To find a crystal with a density of states near the Fermi level of 0.51 states/eV per atom (tolerance 0.04 states/eV per atom) among 11 crystals that contain titanium, we calculated candidates individually with PBEsol in SIESTA. Values of the mean nearest-neighbour distance from earlier calculations are available for all candidates and are collected in the table below.

| candidate | structure | mean nearest-neighbour distance (Å) |
|---|---|---|
| Ti2Pd | P4/nmm | 2.6572 |
| Zr2HfTiN2 | Amm2 | 2.1671 |
| Ti4PC | I-4m2 | 2.1483 |
| Ti4CN3 | Pm-3m | 2.1177 |
| TiN | rock salt | 2.1088 |
| Ti4Si3Ge | P2/m | 2.6048 |
| TiVSi2 | P2_1/m | 2.4353 |
| Ti2V2Si3Ge | Pm | 2.4528 |
| TiPdSi4 | Amm2 | 2.5469 |
| Ti2Al6Mo | C222 | 2.6610 |
| TiNi | CsCl type | 2.5705 |

In earlier results for crystals that contain titanium, those with a larger mean nearest-neighbour distance were mostly found to have a higher density of states near the Fermi level, and the candidates were selected accordingly.

The first candidate, TiVSi2, gives a density of states near the Fermi level of 0.66 states/eV per atom. Being too high, the value calls for a smaller mean nearest-neighbour distance. For Zr2HfTiN2, with 2.1671 Å, the result is 0.50 states/eV per atom. Since its value matches the target of 0.51 states/eV per atom within the tolerance, this crystal is the one that was looked for.